Problem: at which biaxial strain in the (001) plane does the mean nearest-neighbour distance of AlGaIn2Sb4 (Amm2) reach 2.715 Å, to within 0.001 Å? We answer this with PBEsol calculations in VASP 6.6.1. Keep in mind that calculations are available only at -0.5, 0, +0.5 and +1 %, so the answer has to be one of these settings.

At 0 %, the first calculation yields 2.710 Å. So far the result is too low. Recall that stretching a crystal usually moves its atoms apart. Following that, we try +1 % next and obtain 2.719 Å. A straight line through the last two runs reaches the target at about +0.56 %. The nearest available setting is +0.5 %, which gives 2.714 Å. This meets the target of 2.715 Å within the tolerance, so no further runs are needed.

Below, the runs described above are listed in the order in which they were carried out.

\begin{tabular}{lr}
\hline
strain (\%) & mean nearest-neighbour distance (Å) \\
\hline
0 & 2.710 \\
1 & 2.719 \\
0.5 & 2.714 \\
\hline
\end{tabular}